Which of 9 crystals that contain magnesium has a formation energy of -2.4020 eV/atom, within 0.0900 eV/atom? Candidates are calculated one by one, using LDA in VASP.

Values of volume per atom from earlier calculations are available for all candidates and are given here.

```
candidate                  volume per atom (Å³)
MgCoO2 (Pmmm)                             8.766
Mg3Zr3Tl2 (Amm2)                         21.027
Mg6ZnCdS8 (Cmmm)                         17.033
MgCd2O3 (Cm)                             14.238
MgNbO3 (cubic perovskite)                12.489
Mg2ZnCu3 (R-3m)                          13.770
MgZnO2 (R3m)                             11.479
Mg2PbBiBr3 (P4/mmm)                      29.172
MgZn4HgS6 (R3m)                          20.119
```

Past results for crystals that contain magnesium suggest that a larger volume per atom mostly means a higher formation energy, and this is used to guide the search.

MgZn4HgS6 was calculated first and gives -0.8641 eV/atom.

The value exceeds the target. We therefore moved to MgZnO2, whose volume per atom is smaller at 11.479 Å³, and obtained -2.3402 eV/atom.

This is the crystal sought, and the search ends after two runs.